The aim is to find the strain along [010] under uniaxial stress at which the band gap of BaTiO3 (Amm2) comes to 3.87 eV, within 0.02 eV. Calculations with G0W0@PBE in ABINIT are used for this. The crystal structures had been relaxed beforehand with a different method, PBEsol. Runs can be carried out at the following settings only: -1.5, 0, +1.5 and +3 %.

Starting at +3 %, the result is 4.03 eV. The first value, obtained at the extreme setting, exceeds the target. Only one side is left open, and the next run, with 0 %, gives 3.72 eV. A linear estimate through the two latest runs gives about +1.5 %. The run at the nearest setting, +1.5 %, yields 3.88 eV. This agrees with the target of 3.87 eV within the tolerance. The search stops.